This search looked for a crystal among 10 crystals that contain lithium whose entropy at 298 K was 24.31 J/(K·mol of atoms) to within 0.90 J/(K·mol of atoms). Each candidate was calculated separately with PET-OMAD-S in UPET 0.3.1.

Earlier calculations had already given mean nearest-neighbour distance for every candidate. These values are listed below.

| candidate | mean nearest-neighbour distance (Å) |
|---|---|
| LiPN2 (I-42d) | 1.76 |
| K2Li2SeS (Imma) | 2.76 |
| Li2CuGe (F-43m) | 2.54 |
| LiYTe2 (R-3m) | 3.00 |
| LiMgPdSn (F-43m) | 2.78 |
| LiAg2Si (Heusler) | 2.67 |
| LiAg3Br4 (Pm-3m) | 2.82 |
| Na7LiS4 (P-43m) | 2.75 |
| Li5Mg3 (Cmmm) | 2.93 |
| Li2TaNbO6 (R3) | 1.95 |

For crystals that contain lithium, earlier results indicated that entropy at 298 K mostly rose with mean nearest-neighbour distance, with a larger mean nearest-neighbour distance giving a higher entropy at 298 K. Candidates were chosen accordingly. LiYTe2 was calculated first and gave 40.43 J/(K·mol of atoms). Being too high, the value called for a crystal with a smaller mean nearest-neighbour distance. Li2CuGe, at 2.54 Å, was chosen and gave 26.35 J/(K·mol of atoms). The result was above the target, so the next candidate had a smaller mean nearest-neighbour distance. This was Li2TaNbO6 (1.95 Å), which gave 18.08 J/(K·mol of atoms). Outcome of the search: no match. Following the results and the rule used to choose candidates, the mean nearest-neighbour distance of the wanted crystal was expected to lie between 1.95 Å and 2.54 Å. No untried candidate was in that window. The closest value, 26.35 J/(K·mol of atoms), came from Li2CuGe.